Looking through crystals of space group Pmn2_1 for the required transverse speed of sound

I have 9 crystals of space group Pmn2_1 to choose from, and I want one with a transverse speed of sound of 3.5 km/s within 0.1 km/s. I compute the transverse speed of sound for one candidate at a time, with PBEsol in the unnamed plane-wave code.

Before choosing, I collected the mean nearest-neighbour distance of each candidate from earlier calculations, as shown in the following table.

```
candidate  mean nearest-neighbour distance (Å)
YScO3                                   2.1644
Li2ZnSiS4                               2.2124
TiVO4                                   1.8576
CsRbPb2I6                               3.2847
AgBiPCl                                 2.5237
VSnO4                                   1.9289
Al2PN                                   2.0176
GaInS2                                  2.3833
PdPtSi2                                 2.4216
```

Earlier results for crystals of space group Pmn2_1 indicate that the transverse speed of sound tends to be lower when the mean nearest-neighbour distance is larger, so I chose candidates with this in mind.

1. The first candidate is PdPtSi2, with a transverse speed of sound of 2.7 km/s.
2. The value is below the target. I therefore chose Al2PN, with its smaller mean nearest-neighbour distance of 2.0176 Å, and got 4.3 km/s.
3. Drawing a straight line through the two latest results suggests a mean nearest-neighbour distance of roughly 2.2196 Å. The closest remaining crystal is Li2ZnSiS4, at 2.2124 Å, which yields 2.7 km/s.
4. A straight line through the last two results puts the target at a mean nearest-neighbour distance of about 2.1150 Å. Of the remaining candidates, YScO3 comes nearest (2.1644 Å), and it gives 3.5 km/s.

This crystal meets the target of 3.5 km/s, and I stopped the search here.